We sought, among 12 crystals of three elements, one with a mean nearest-neighbour distance of 2.0212 Å, within 0.0300 Å. The mean nearest-neighbour distance was calculated for one candidate at a time, using PBEsol in VASP. The table below lists the known mean atomic mass of each candidate.

```
candidate  structure  mean atomic mass (u)
BaZrPt4        F-43m                   168
BeGaPt2      Heusler                   117
CuBiSe2         R-3m                   108
LiNbO2         P-3m1                    33
Si5Ge3C2       I-4m2                    38
Ta2NbN3         P3m1                    83
InCuO           Aem2                    65
Fe4CoO5       I4/mmm                    36
Al4CuAg       P4/mmm                    47
CdSn3Te4       P-43m                   122
Ni3Cu3Sn2      P-6m2                    76
AlGa2P3         Imm2                    43
```

The choice of the next candidate was based on earlier results for crystals of three elements, in which a higher mean atomic mass mostly accompanies a larger mean nearest-neighbour distance.

We began with BaZrPt4, whose mean nearest-neighbour distance comes out as 2.8646 Å.

Next, Ni3Cu3Sn2 was chosen for its lower mean atomic mass of 76 u, since the previous value was too high. It yields 2.5615 Å.

With the value above the target, we turned to LiNbO2, whose mean atomic mass is lower at 33 u, giving 2.0368 Å.

Accordingly, this is the crystal being sought, found after three runs.